**Searching crystals that contain sulfur for a target minimum direct gap**

Among 9 crystals that contain sulfur, which one has a minimum direct gap of 1.81 eV, within 0.04 eV? We calculate the minimum direct gap one candidate at a time with SCAN in VASP. The geometries used here come from an earlier relaxation with PBE. To guide the choice, this is the mean atomic mass of every candidate, already known:

| candidate | structure | mean atomic mass (u) |
|---|---|---|
| CdZnS2 | P3m1 | 60.5 |
| Li2ZnSnS4 | Pmn2_1 | 40.8 |
| HfSnS4 | Pc | 70.9 |
| BeCd2Se2S | Imm2 | 70.6 |
| HfSiGeS6 | P2 | 52.4 |
| CdPbTeS | R3m | 119.8 |
| Zn2SeS | P3m1 | 60.4 |
| HfTiS4 | Pc | 59.1 |
| ZnCdSeS | Cm | 72.2 |

For crystals that contain sulfur, earlier results show that the mean atomic mass and the minimum direct gap mostly move in opposite directions, with a higher mean atomic mass going along with a smaller minimum direct gap, and that guides the search. Beginning with CdPbTeS, we get a minimum direct gap of 1.14 eV. Since that is too low, ZnCdSeS, with a lower mean atomic mass of 72.2 u, is next. Result: 1.40 eV. We're below the target, so we pick HfSiGeS6, whose mean atomic mass of 52.4 u is lower. That gives 1.78 eV. That settles it: this crystal is the one we were looking for.